The question here is at which biaxial strain in the (001) plane the minimum optical phonon frequency of CsO2 (I4/mmm) reaches 122.70 cm⁻¹, within 2.00 cm⁻¹. We'll answer it with PBEsol calculations in VASP 6.6.1. We can only run it at -1.2, 0, +1.2 and +2.4 %, so those are the settings to pick from.

First try: 0 %, which gives 129.89 cm⁻¹.

We're over the target. To see which way things go, we try +1.2 %, and that gives 118.08 cm⁻¹. No available setting hits the target. The results for 0 % and +1.2 %, which are next to each other, lie on either side of 122.70 cm⁻¹, but both fall outside the tolerance. The closest is +1.2 %, with 118.08 cm⁻¹. Linear interpolation between them gives about +0.7 %.